Which of 12 crystals of four elements has a Young's modulus of 130.30 GPa, within 5.00 GPa? We calculate the Young's modulus for one candidate at a time, with SevenNet-0 in SevenNet 0.13.0. Earlier calculations give the volume per atom of each candidate:

<table>
<tr><th>candidate</th><th>volume per atom (Å³)</th></tr>
<tr><td>SrHfRu2O6 (Fm-3m)</td><td>12.119</td></tr>
<tr><td>CoCuAuSn (Pmmm)</td><td>15.627</td></tr>
<tr><td>TiTaCo9Mo (P4mm)</td><td>11.805</td></tr>
<tr><td>Zn6Hg2SeS7 (P3m1)</td><td>22.224</td></tr>
<tr><td>Y2SiGeO7 (Cm)</td><td>14.001</td></tr>
<tr><td>Al3InSbAs3 (Ima2)</td><td>26.486</td></tr>
<tr><td>Mg2Cd3SeS4 (R3m)</td><td>25.718</td></tr>
<tr><td>CoPd3Si2Ge2 (Pm)</td><td>15.017</td></tr>
<tr><td>La4Sn3PbO4 (I4mm)</td><td>23.990</td></tr>
<tr><td>Sr2HfTiO6 (Fm-3m)</td><td>13.184</td></tr>
<tr><td>CsNaPb2F6 (R3)</td><td>20.753</td></tr>
<tr><td>LaAl2BiO6 (P-3m1)</td><td>13.450</td></tr>
</table>

We can use a trend from earlier results: in crystals of four elements, a larger volume per atom usually comes with a lower Young's modulus.

Candidate one is TiTaCo9Mo, and its Young's modulus is 161.05 GPa. Too high. We pick a crystal with a larger volume per atom, CoPd3Si2Ge2 (15.017 Å³), and get 57.29 GPa. The last two results give a linear estimate of about 12.757 Å³ for the volume per atom. Of the remaining crystals, Sr2HfTiO6, at 13.184 Å³, is nearest, and it gives 238.24 GPa. From the last two results, a linear estimate gives a volume per atom of about 14.277 Å³. We take Y2SiGeO7, the nearest remaining crystal at 14.001 Å³, and get 131.55 GPa. That matches 130.30 GPa closely enough, and we have found our crystal.